The question is at which strain along [001] under uniaxial stress the band gap of AlInP2 (P-4m2) reaches 1.60 eV, within 0.01 eV. Calculations with PBE in Quantum ESPRESSO answer it. The calculations start from structures relaxed earlier with PBEsol. Calculations are available only at -1, 0, +1 and +2 %.

At 0 %, the first run yields 1.64 eV.

Since the value is too high and one run leaves the direction open, the next run is at +1 %, giving 1.60 eV. With this value inside the tolerance, no further runs are needed.